The search covers 12 crystals that contain indium. Target: an effective hole mass of 0.35 mₑ, tolerance 0.02 mₑ. Each candidate is calculated separately with PBE+D3(BJ) in GPAW. Known band gaps of the candidates, from earlier calculations, are as follows.

| candidate | structure | band gap (eV) |
|---|---|---|
| In4TeSeS2 | Cm | 0.5 |
| Ga5InSe6 | Cm | 0.7 |
| Ga5In3TeSe7 | Cm | 0.5 |
| Al2In2Se3S | P3m1 | 1.0 |
| LiInS2 | P3m1 | 0.7 |
| Al2GaIn3Se4S2 | Cm | 1.0 |
| Al3In3Se4S2 | Cm | 1.1 |
| Ga5InSe4S2 | Cm | 0.9 |
| GaIn5Se5S | P3m1 | 0.3 |
| AlIn3Se4 | P3m1 | 0.7 |
| In8Te2Se3S3 | Pm | 0.5 |
| In3SbSe4S2 | Cm | 0.4 |

Guide for crystals that contain indium: a larger band gap mostly means a larger effective hole mass, according to earlier results. The first candidate is In4TeSeS2, with an effective hole mass of 0.19 mₑ. Since the value falls short of the target, Ga5InSe6 is chosen next for its larger band gap of 0.7 eV. Result: 0.19 mₑ. The last value is too low. Moving to a larger band gap, the next candidate is Ga5InSe4S2, with 0.9 eV. It gives 0.25 mₑ. To raise the value, a crystal with a larger band gap is taken: Al2In2Se3S, at 1.0 eV. Its result is 0.34 mₑ. This crystal is the one sought. The search is complete.